The task is to find, among 11 crystals of space group P2, one with a formation energy of 0.3722 eV/atom within 0.0900 eV/atom. Candidates are calculated one after another using PBEsol in the unnamed code.

For each candidate the volume per atom is known from earlier work, and the values are shown below.

| candidate | volume per atom (Å³) |
|---|---|
| Na6WSnO8 | 12.3 |
| Na6VWO8 | 11.6 |
| Na6WGeO8 | 11.8 |
| Ta3Mo3C4N2 | 10.5 |
| HfMn3Fe3Ge6 | 13.2 |
| Na6WPbO8 | 12.6 |
| Sn2Sb | 27.3 |
| MgHfTa2O8 | 11.5 |
| Na6WSiO8 | 11.7 |
| CrMoBi4 | 25.3 |
| SiGeO4 | 13.2 |

To guide the choice, we rely on earlier results for crystals of space group P2: where the volume per atom is larger, the formation energy is mostly higher as well. Our first candidate, Na6WPbO8, gives -1.7363 eV/atom. The value lies below the target, and the next choice is therefore CrMoBi4, with a larger volume per atom of 25.3 Å³. Its result is 0.4126 eV/atom. This is the crystal we were looking for, so the search stops here.